This section looks among 8 crystals of space group P2_1/m that contain copper for one whose density lies within 0.200 g/cm³ of 5.571 g/cm³. Each candidate was calculated in turn with PBEsol in VASP.

The candidates and their known mean atomic masses are as follows.

\begin{tabular}{lr}
\hline
candidate & mean atomic mass (u) \\
\hline
NiCu2Sn & 76 \\
In2CuSn & 103 \\
MgCuO2 & 30 \\
AlCu & 45 \\
CuPd2Sn & 99 \\
Cu2PdSn & 88 \\
CuAg2Sn & 99 \\
CuAu2Sn & 144 \\
\hline
\end{tabular}

Earlier results for crystals of space group P2_1/m that contain copper show that those with a higher mean atomic mass mostly have a higher density, and I used this to guide the choice. A first calculation for CuAu2Sn gave 13.905 g/cm³. To bring the value down, I chose AlCu, whose mean atomic mass is lower at 45 u. Its result was 5.571 g/cm³. This crystal is the one that was sought, and the search ended after two runs.